## The minimum direct gap of crystals of space group Pmm2 and the choice of one crystal to match a target

We searched among 10 crystals of space group Pmm2 for one with a minimum direct gap of 2.662 eV, within 0.080 eV, calculating the minimum direct gap of one candidate at a time with PBEsol in the unnamed code. The table below lists the formation energy of each candidate, taken from earlier calculations.

| candidate | formation energy (eV/atom) |
|---|---|
| MgZr2PbS6 | -1.1518 |
| CaZr2PbS6 | -1.3340 |
| Al5InP6 | -0.5108 |
| GaInAsP | -0.2551 |
| Al3GaAsP3 | -0.4931 |
| Ba2ZrTiO6 | -3.2933 |
| Zr4SeO7 | -3.1188 |
| Hf3SnO8 | -3.0364 |
| SrZr2PbS6 | -1.3953 |
| Sr2LaTaO6 | -3.0050 |

Earlier data on crystals of space group Pmm2 showed a higher formation energy mostly paired with a smaller minimum direct gap. The next candidate was chosen with this in mind.

A first run was made for SrZr2PbS6, giving 0.674 eV. Since the value was below the target, the search moved to a lower formation energy with Ba2ZrTiO6, at -3.2933 eV/atom, which gave 2.716 eV. The result was within the tolerance of the target, which identified this crystal as the one sought.